## Adjusting pressure to reach a target change in volume per atom in MgMoN2 (P6_3/mmc)

This search looks for the pressure that brings the change in volume per atom of MgMoN2 (P6_3/mmc) to −5.52 % within 0.20 %. All runs use PET-OMat-S in UPET. At present, the calculations can be carried out at 4, 8, 12 and 16 GPa only.

The first run, at 4 GPa, gives −1.69 %. Starting from an end setting gave a result that is too high. The search therefore proceeds in the one direction left open, to 12 GPa, where the result is −4.39 %. From the last two runs, a straight line puts the target at about 15.3 GPa. Closest to that is 16 GPa, with a result of −5.54 %. That is close enough to −5.52 %, and the search stops after three runs.